Among 15 crystals that contain sulfur, one is sought whose band gap equals 2.388 eV within 0.100 eV. The candidates are calculated one after the other with MGGAC in VASP. The crystal structures had been relaxed with r2SCAN+D3(BJ) before these calculations.

For each candidate, the already known mean atomic mass is listed below.

\begin{tabular}{lrr}
\hline
candidate & structure & mean atomic mass (u) \\
\hline
ZrSiS4 & P2/m & 41.26 \\
TaWMo2S8 & Imm2 & 67.76 \\
PS2 & C2/m & 31.70 \\
SiSeS & P2/m & 46.37 \\
ZrS2 & CdI2 type & 51.78 \\
CS2 & rutile & 25.38 \\
TiMoSe2S2 & P3m1 & 60.98 \\
BPS4 & I222 & 28.34 \\
SO2 & Aea2 & 21.35 \\
BiS2 & C2/m & 91.03 \\
SiS2 & CdI2 type & 30.74 \\
ZrSeS & P6\_3mc & 67.42 \\
TaS2 & R-3m & 81.69 \\
InS & P-6m2 & 73.44 \\
GeSeS & P2/m & 61.22 \\
\hline
\end{tabular}

The choice is guided by earlier results for crystals that contain sulfur: where the mean atomic mass is higher, the band gap mostly takes a smaller value.

The first crystal calculated is CS2, with a result of 3.517 eV. The result lies above the target. The next choice is therefore SiSeS, whose mean atomic mass of 46.37 u is higher. Its result is 1.416 eV. The last two results, joined by a straight line, point to a mean atomic mass of about 36.66 u. The nearest candidate left is ZrSiS4 (41.26 u), which gives 0.258 eV. For ZrSiS4, the result moved in the wrong direction, which shows that the mean atomic mass is not the sole guide. The search is continued. To raise the result, the search moves to a lower mean atomic mass: BPS4, with 28.34 u, gives 2.814 eV. The last two results suggest, by a linear estimate, a mean atomic mass of about 30.49 u. SiS2 is closest among those left, at 30.74 u. It yields 2.331 eV. The search is thus complete: this crystal meets the requirement within the tolerance.